**Search over share of In replaced by Al for a chosen mean nearest-neighbour distance of GaIn2Sb3 (Cc)**

I want the share of In replaced by Al that brings the mean nearest-neighbour distance of GaIn2Sb3 (Cc) to 2.692 Å, within 0.003 Å, and I find it through r2SCAN calculations in VASP 6.6.1. Runs are possible at 0, 25, 50, 75 and 100 %, and at no settings outside this list.

The run at 50 % comes first and gives 2.686 Å.

The value is below the target. With a single run I cannot tell which direction raises it, so I try 75 % next and get 2.674 Å.

The last change made things worse, so I switch to 25 % on the opposite side. The result is 2.700 Å.

The search ends without a match. The target of 2.692 Å lies between the results for 25 % and 50 %, two neighbouring settings, but neither result is within the tolerance. The closest is 50 %, with 2.686 Å. A straight line between the two results reaches the target at about 39 %.